Setting the effective electron mass of FeAsS (P2_1/c) by adjusting the biaxial strain in the (001) plane

Using the unnamed code at the PBEsol level, I search for the biaxial strain in the (001) plane that brings the effective electron mass of FeAsS (P2_1/c) to 2.143 mₑ, with a tolerance of 0.030 mₑ. The settings available to me were -2.25, -1.5, -0.75 and 0 %, and I have no results in between.

A first calculation at -1.5 % results in 2.294 mₑ.

Since the result is too high and one run does not indicate the direction, I add a run at 0 %, which gives 2.719 mₑ.

From a linear estimate based on the last two runs, I expect the target near -2.03 %. I run the closest available setting, -2.25 %, and obtain 2.130 mₑ.

The result agrees with 2.143 mₑ within the tolerance, which concluded the search. In total I made three runs.

For completeness, I list every run in the sequence in which it was carried out.

```json
[
  {"strain (%)": -1.5, "electron mass (mₑ)": 2.294},
  {"strain (%)": 0, "electron mass (mₑ)": 2.719},
  {"strain (%)": -2.25, "electron mass (mₑ)": 2.130}
]
```